The search described here concerns the biaxial strain in the (100) plane at which the mean nearest-neighbour distance of ScInCu2S4 (I-4) attains 2.3303 Å, allowing a deviation of 0.0004 Å. It relies on calculations with PBEsol, run in GPAW. For this purpose, computations are limited to the values -0.75, 0, +0.75 and +1.5 %.

An initial calculation at 0 % yields 2.3340 Å. It is known that stretching a crystal usually moves its atoms apart. As the value at this stage is too high, the search proceeds to −0.75 %, which gives 2.3302 Å. This value lies within the tolerance, and the search concludes. Interpolation between the runs places the exact value of 2.3303 Å at about −0.730 %.